Screening crystals that contain barium for a crystal with a given Young's modulus

Suppose we need a crystal with a Young's modulus of 211.2 GPa, within 9.0 GPa, from a set of 13 crystals that contain barium. Calculations with PBE in the unnamed code are done for one candidate after another.

Earlier calculations provide the formation energy of each candidate, and we list these values here.

```
candidate	structure	formation energy (eV/atom)
BaSrZr2O6	Pmm2	-3.26
Ba3Sr	Fm-3m	0.00
Ba2NaCu2AgO4	P-1	-1.42
BaSrCa2N2Cl2	R3m	-1.45
BaCaRu2O6	Fm-3m	-1.69
BaTiO3	cubic perovskite	-3.09
BaHfAl2O6	P4/mmm	-2.81
Ba2MnHgS4	P4/mmm	-1.22
Ba2GaSbO6	P4/mmm	-2.10
BaSrZrTiO6	F-43m	-3.19
BaCuAgO2	C2/c	-1.26
CsBa2AsBr2	P-6m2	-1.65
BaSrPb2O6	Cmmm	-1.66
```

The choice is guided by a trend seen in earlier results for crystals that contain barium: a higher formation energy mostly comes with a lower Young's modulus.

The search opens with BaCuAgO2, whose Young's modulus is 50.9 GPa. This is too low, so we turn to a crystal with a lower formation energy: BaHfAl2O6, with -2.81 eV/atom. It gives 291.9 GPa. The last two results, taken along a straight line, point to a formation energy of about -2.29 eV/atom. Among those left, Ba2GaSbO6 with -2.10 eV/atom is nearest, and it gives 207.5 GPa. That settles the search: this crystal is the one that was looked for.